# Selecting a crystal from indium-doped crystals by its substitution energy

The target is a substitution energy of 0.48 eV, within 0.08 eV, and the candidates are 11 indium-doped crystals. Calculations with SevenNet-l3i5 in SevenNet are run for one candidate after another.

For each candidate, the change in volume per atom is already known from previous calculations and is listed below.

| candidate | crystal structure | defect | change in volume (%) |
|---|---|---|---|
| Cu2HgSiTe4 | I-42m | In-doped, cell of 40 atoms | 1.64 |
| Hf2Al3Cu | R-3m | In-doped, cell of 24 atoms | 1.45 |
| Ag2GeS3 | Cmc2_1 | In-doped, cell of 36 atoms | 1.31 |
| Ga3Sb2As | Imm2 | In-doped, cell of 30 atoms | 1.56 |
| Ti3Al | P6_3/mmc | In-doped, cell of 24 atoms | 1.54 |
| Ga3SbAs2 | I-4m2 | In-doped, cell of 30 atoms | 1.48 |
| GeC | R3m | In-doped, cell of 30 atoms | 1.88 |
| Li2Si | R-3m | In-doped, cell of 24 atoms | 2.61 |
| AlBN2 | P-4m2 | In-doped, cell of 32 atoms | 3.07 |
| Cd6SeS5 | P3m1 | In-doped, cell of 36 atoms | 0.03 |
| SiGe4SnN8 | I-4 | In-doped, cell of 28 atoms | 3.46 |

For indium-doped crystals, earlier results indicate that the substitution energy is mostly higher where the change in volume per atom is larger. The search uses this to decide which candidate to try. Starting with In-doped Cd6SeS5, the calculated substitution energy is 0.00 eV. Since the value is too low, a candidate with a larger change in volume per atom is chosen next. This is In-doped Ag2GeS3, whose change in volume per atom is 1.31 %, and its result is -0.13 eV. With In-doped Ag2GeS3, the result moved away from the target instead of toward it. The change in volume per atom is a useful guide but not a complete one, and the search continues. To bring the value up, the next candidate should have a larger change in volume per atom. The choice is In-doped Ga3Sb2As, at 1.56 %, which gives 0.01 eV. From the last two points, a straight line predicts a change in volume per atom of roughly 2.40 %. The nearest remaining crystal is In-doped Li2Si, with 2.61 %. It yields 0.48 eV. That meets the target of 0.48 eV within the tolerance, and the search stops after four runs.